The question considered here is which of 13 crystals that contain aluminium reaches a shear modulus of 37 GPa to within 2 GPa. Calculations in LAMMPS with MEAM address it, candidate by candidate. Previous calculations have established the mean nearest-neighbour distance of each candidate. The table below presents these values.

| candidate | mean nearest-neighbour distance (Å) |
|---|---|
| AlNi (P4/mmm) | 2.4916 |
| MgAl7 (P-6m2) | 2.8532 |
| AlNi (CsCl type) | 2.4916 |
| Al6CoNi2 (P-31m) | 2.4937 |
| AlPt (CsCl type) | 2.6315 |
| AlN (zinc blende) | 1.8901 |
| Al7Co (P2/m) | 2.6991 |
| Al4Co3Ni (Im-3m) | 2.4792 |
| Al3Co (P-6m2) | 2.5652 |
| TiAl2Ni3 (P-3m1) | 2.4735 |
| Al3Co (P4/mmm) | 2.5841 |
| MgAl7 (R-3m) | 2.8551 |
| Ti3Al2Ni3 (Pm) | 2.5199 |

As earlier results for crystals that contain aluminium show, those with a larger mean nearest-neighbour distance mostly have a lower shear modulus, and this relationship informs the order in which candidates are examined.

Starting with Al6CoNi2, the calculated shear modulus is 40 GPa. The result is above the target, which points to a crystal with a larger mean nearest-neighbour distance. For Ti3Al2Ni3, with a mean nearest-neighbour distance of 2.5199 Å, the value obtained is 62 GPa. With Ti3Al2Ni3, the result diverged from the target in spite of the rule of thumb, which suggests that more than the mean nearest-neighbour distance is involved. Since the result exceeds the target, the next candidate is chosen with a larger mean nearest-neighbour distance. This is MgAl7 (R-3m), with a mean nearest-neighbour distance of 2.8551 Å, and its calculation yields 28 GPa. A linear estimate from the last two results puts the target near a mean nearest-neighbour distance of 2.7664 Å. The closest remaining candidate is Al7Co (2.6991 Å), which yields 38 GPa. The deviation from the target lies within the tolerance. This crystal is accordingly the one sought, found after four runs.